**Finding a crystal with a set ionisation energy among films that contain oxygen**

Using PBEsol in VASP, I calculate the ionisation energy of one candidate at a time, looking among 8 films that contain oxygen for a value of 6.06 eV within 0.10 eV.

Earlier calculations give the band gap of each candidate:

| candidate | crystal structure | film | band gap (eV) |
|---|---|---|---|
| ZnGeO3(11-20) | R-3 | 10.0 Å | 1.86 |
| YCrO3(100) | Pnma | 8.3 Å | 0.35 |
| ZrHfO4(100) | P2_1 | 15.1 Å | 3.46 |
| La2Zn2SbPO2(100) | – | 8 Å, P at the surface | 0.60 |
| MgZn2CdO4(010) | Cm | 8.3 Å | 1.31 |
| MgGeO3(001) | C2/c | 5.1 Å | 2.79 |
| MgCu2O3(100) | Pmmn | 4.0 Å | 0.22 |
| AlGaO3(001) | C2/m | 22.2 Å | 1.94 |

Earlier results for films that contain oxygen show that those with a larger band gap mostly have a higher ionisation energy. I use this to guide the choice.

1. The search begins with ZnGeO3(11-20), with an ionisation energy of 7.33 eV.
2. Above the target, so the next candidate should have a smaller band gap. La2Zn2SbPO2(100), at 0.60 eV, gives 2.81 eV.
3. The linear estimate from the last two runs is a band gap near 1.51 eV. The closest remaining candidate is MgZn2CdO4(010), at 1.31 eV. It gives 5.74 eV.

After three runs, I find no untried candidate with a band gap between 1.31 eV and 1.86 eV, which is the range where the results so far and the search rule place the wanted crystal. The closest result was that of MgZn2CdO4(010), at 5.74 eV.